Exercise: matching a band gap within a set of crystals of space group R3m that contain arsenic

Using VASP and HSE06+D3(BJ), the band gap of 11 crystals of space group R3m that contain arsenic is calculated candidate by candidate until one reaches 0.503 eV within 0.060 eV. Structural relaxation was not part of these runs: it had been done before with PBEsol.

We start from the mean atomic mass, which is known for all candidates:

| candidate | mean atomic mass (u) |
|---|---|
| AlGaSbAs | 73.3 |
| In4SbAs2P | 95.2 |
| Al3InAs4 | 61.9 |
| Al3In2As2P3 | 55.3 |
| Ga2AsP | 61.3 |
| GaAl3As4 | 56.3 |
| AlBAsN | 31.7 |
| AlGa3As2P2 | 56.0 |
| AlBSbAs | 58.6 |
| GaInAs2 | 83.6 |
| AlInAs2 | 72.9 |

To guide the choice, we use a trend from earlier results for crystals of space group R3m that contain arsenic: those with a higher mean atomic mass mostly have a smaller band gap.

1. To start, we take AlInAs2, which gives 1.358 eV.
2. To bring the value down, In4SbAs2P is calculated (mean atomic mass 95.2 u, higher): 0.000 eV.
3. A straight line through the last two results puts the target at a mean atomic mass of about 86.9 u. Of the remaining candidates, GaInAs2 (83.6 u) comes nearest and gives 0.468 eV.

Here we have found the crystal in question, and no further run is needed.